The question is which biaxial strain in the (001) plane gives ScTaNb2Mn2 (Imm2) a volume per atom of 15.654 Å³, within 0.020 Å³. Runs at several settings with PBEsol in GPAW answer it. For reference, the available settings are -3, -2, -1 and 0 %, and no others.

The first run, at 0 %, gives 15.878 Å³. The value so far is too high. Since stretching a crystal usually gives it more volume, the next run moves to -2 %, which gives 15.650 Å³. With this, the target of 15.654 Å³ is reached within the tolerance, and no further runs are needed.